# Screening of sheets that contain selenium by minimum direct gap

Search over 9 sheets that contain selenium. Target minimum direct gap: 0.37 eV within 0.02 eV. Each candidate is a separate rev-vdW-DF2 calculation in VASP. Table of mean nearest-neighbour distances, one per candidate, from earlier calculations:

```
candidate                    form  mean nearest-neighbour distance (Å)
WMoTe3Se                 3 layers                                 2.64
Sn2SeS3                  3 layers                                 2.62
SnSb2Te2Se2          single layer                                 2.94
BiSb3Te2Se4              3 layers                                 2.88
PbSe         parallel, Pb over Se                                 2.81
BiSb3Te3Se3              2 layers                                 2.91
Ge2Sn2TeSe3          single layer                                 2.71
Sc2Te2Se             single layer                                 2.83
GeSn3Se4             single layer                                 2.75
```

Among sheets that contain selenium, a larger mean nearest-neighbour distance mostly goes with a smaller minimum direct gap. This is known from earlier results. The search uses it to pick candidates.

The search starts with Sc2Te2Se, which gives 0.94 eV. Too high. So the next pick has a larger mean nearest-neighbour distance. BiSb3Te3Se3, with 2.91 Å, gives 0.36 eV. This is the crystal the search was for. The search ends.